Of 13 crystals of space group P4/mmm that contain sulfur, one was sought with a volume per atom of 25.02 Å³, within 0.50 Å³. The volume per atom was calculated candidate by candidate, using SevenNet-l3i5 in SevenNet.

The table gives the known mean atomic mass of every candidate.

| candidate | mean atomic mass (u) |
|---|---|
| CaCuS2 | 42 |
| Hg2TeS | 140 |
| ZnPbS2 | 84 |
| Sn3PbSeS3 | 92 |
| Na4MnSN2 | 26 |
| Sn2SeS | 87 |
| SnPbSO2 | 78 |
| LaVSO2 | 51 |
| Cd2TeS | 96 |
| Sn2Pb2TeSe2S | 121 |
| Mg3ZnS4 | 33 |
| TlBiSeS | 131 |
| GePbSeS | 98 |

Previous results for crystals of space group P4/mmm that contain sulfur had shown that the volume per atom was mostly larger where the mean atomic mass was higher. This was used to pick candidates.

1. Started with TlBiSeS, which gave 27.60 Å³.
2. Since the value was too high, the next candidate needed a lower mean atomic mass. GePbSeS, at 98 u, was run and gave 25.45 Å³.

That matched the target of 25.02 Å³ within the tolerance, and the search among crystals stopped here.